**Screening crystals of space group F-43m for maximum zone-centre phonon frequency without LO shift**

Which of 13 crystals of space group F-43m has a maximum zone-centre phonon frequency without LO shift of 1121 cm⁻¹, within 30 cm⁻¹? Candidates are calculated one after another with PET-OMat-S in UPET 0.3.1. The mean atomic mass of each candidate is already known:

| candidate | mean atomic mass (u) |
|---|---|
| SrCaHfAlO6 | 43 |
| Li2AlAg | 37 |
| CuAgPtSn | 121 |
| MnFeAgGe | 73 |
| ZnSO4 | 27 |
| ZnNiAuPt | 129 |
| CoNi2Cu | 60 |
| Ti4FeS8 | 39 |
| HfCoNiRu | 99 |
| LaGdPt4 | 179 |
| InNiCuAg | 86 |
| LiMgAuPd | 84 |
| ErAg4Re | 131 |

Earlier results for crystals of space group F-43m show that those with a higher mean atomic mass mostly have a lower maximum zone-centre phonon frequency without LO shift. This guides the choice among the candidates.

Starting with CuAgPtSn gives 151 cm⁻¹.

The value is below the target. A candidate with a lower mean atomic mass, Li2AlAg at 37 u, gives 383 cm⁻¹.

With the result too low, ZnSO4 is chosen for its lower mean atomic mass of 27 u. It returns 1112 cm⁻¹.

With this result, the crystal sought has been found, and the search stops after three runs.